# A search over the biaxial strain in the (010) plane for a target mean nearest-neighbour distance in Hf3Ti2MoN6 (Pm)

The question here is at which biaxial strain in the (010) plane the mean nearest-neighbour distance of Hf3Ti2MoN6 (Pm) reaches 2.124 Å, within 0.002 Å. Calculations with r2SCAN in VASP 6.6.1 answer it. One thing to be aware of is that the setting cannot be varied freely. Runs are possible at -2.4, -1.6, -0.8 and 0 % and at no other values.

A first run at −1.6 % gives 2.128 Å.

The current result is too high, and stretching a crystal usually moves its atoms apart. Putting those two together, the next setting to try was −2.4 %. It gave 2.118 Å.

The search ends without a match. The target of 2.124 Å falls between the results for the neighbouring settings −2.4 % and −1.6 %, and both miss it by more than the tolerance. −1.6 % comes closest, with 2.128 Å. Interpolating linearly, the target would be reached at roughly −1.92 %.